Problem: which of the 10 crystals of space group P4/mmm that contain bromine has a volume per atom of 46.96 Å³, to within 0.70 Å³? The volume per atom is calculated with SCAN in VASP 6.6.1, one candidate at a time. The mean atomic mass, already known for each candidate, is listed below.

| candidate | mean atomic mass (u) |
|---|---|
| Ca2SnPBr3 | 67.08 |
| CsSnBrCl2 | 80.48 |
| RbPbI2Br | 125.27 |
| Mg2SnPBr3 | 62.57 |
| CsGeI2Br | 107.85 |
| K2PdBr4 | 72.03 |
| CsSnI2Br | 117.06 |
| KCdI2Br | 97.04 |
| KBaI2Br | 102.03 |
| CsPbI2Br | 134.76 |

Earlier results suggest that, for crystals of space group P4/mmm that contain bromine, a higher mean atomic mass usually comes with a larger volume per atom, so we choose accordingly.

The calculation for CsSnBrCl2, taken first, gives 36.09 Å³. Since the value falls short of the target, we choose a higher mean atomic mass: CsGeI2Br (107.85 u), which gives 39.33 Å³. Below target, so the next candidate has a higher mean atomic mass. This is RbPbI2Br, at 125.27 u, giving 46.87 Å³. This is the crystal we were looking for, so the search ends here.